Using VASP with PBE, volume per atom is calculated candidate by candidate to find which of 11 crystals that contain antimony reaches 16.7 Å³ within 0.6 Å³. The table below lists the known mean atomic mass of every candidate.

```
candidate            mean atomic mass (u)
Ti2Sb (I4/mmm)                         72
Al2Ga4Sb2AsP3 (Cm)                     62
GaIn3SbP3 (R3m)                        79
Ni2SbTe2 (P6_3/mmc)                    99
GaIn2AuSb4 (R3m)                      123
Ga3Sb2As (Imm2)                        88
BiSbS3 (C2)                            85
Al2In2Sb3As (Pmm2)                     90
KSbO2 (R-3m)                           48
Al2Ga4SbPN4 (Cm)                       45
BiSbO4 (P-4m2)                         66
```

Within crystals that contain antimony, previous results link a higher mean atomic mass mostly to a larger volume per atom. The next candidate is chosen with this in mind.

For BiSbS3, the first candidate, the calculated volume per atom is 29.0 Å³.

A lower mean atomic mass is needed, and Al2Ga4SbPN4 (45 u) is calculated next, returning 16.6 Å³.

With this, the crystal sought is found after two runs.